This search targets a maximum gap near the Fermi level of 1.92 eV (within 0.09 eV) among 12 germanium-doped crystals. I calculate candidates one by one with PBEsol in VASP 6.6.1. From earlier calculations, I have the following values of change in volume per atom for the candidates.

```
candidate	crystal structure	defect	change in volume (%)
GaAlN2	Pmn2_1	Ge-doped, cell of 32 atoms	1.140
GaBP2	P3m1	Ge-doped, cell of 36 atoms	-0.047
HfPN3	Amm2	Ge-doped, cell of 30 atoms	2.229
ScAl2InN4	R3m	Ge-doped, cell of 32 atoms	-1.413
BaAl2Si2O8	P-3	Ge-doped, cell of 39 atoms	1.101
BaMg2Bi2	P-3m1	Ge-doped, cell of 30 atoms	-1.538
AlN	wurtzite	Ge-doped, +2.4% biaxial strain in the (0001) plane, cell of 48 atoms	1.832
Zn2SiSnO6	P2_1/c	Ge-doped, cell of 40 atoms	1.419
LaB2ClO4	P-1	Ge-doped, cell of 32 atoms	3.277
AlGaAsP	P3m1	Ge-doped, cell of 36 atoms	0.103
Sr4As2O	I4/mmm	Ge-doped, cell of 35 atoms	0.482
Al4AsP3	R3m	Ge-doped, cell of 32 atoms	0.185
```

For germanium-doped crystals, earlier results indicate that the maximum gap near the Fermi level is mostly larger where the change in volume per atom is larger. This guides my choice.

I begin with Ge-doped Al4AsP3 and find a maximum gap near the Fermi level of 0.57 eV. Too low. A crystal with a larger change in volume per atom comes next, namely Ge-doped AlN at 1.832 %, which gives 1.79 eV. From a linear estimate based on the last two results, I expect the target near a change in volume per atom of 2.007 %. The nearest remaining candidate is Ge-doped HfPN3, at 2.229 %, which yields 0.92 eV. Ge-doped HfPN3 does not follow the rule of thumb, indicating that factors other than the change in volume per atom also count. With the result below the target, I move to Ge-doped LaB2ClO4, whose change in volume per atom of 3.277 % is larger. The calculation gives 1.94 eV. The value agrees with 1.92 eV within the tolerance, so this crystal is the answer to the search.